# Finding the pressure that gives Al2CoCu (P4/mmm) a chosen density

We want to find the pressure at which Al2CoCu (P4/mmm) has a density of 6.15 g/cm³, give or take 0.02 g/cm³. To do so, we run calculations with PBEsol in GPAW 26.7.0. The calculations can only be carried out at a fixed set of settings, namely 0, 2.5, 5, 7.5 and 10 GPa.

At 5 GPa, the starting point, the result is 6.23 g/cm³. It is known that pressure raises the density. Because the result obtained so far is too high, the next run uses 0 GPa, and it yields 6.04 g/cm³.

Drawing a straight line through the two most recent results points to about 2.9 GPa. We take the closest setting, 2.5 GPa, and get 6.14 g/cm³. The value now falls within the accepted range around the target, so the search is complete after three runs.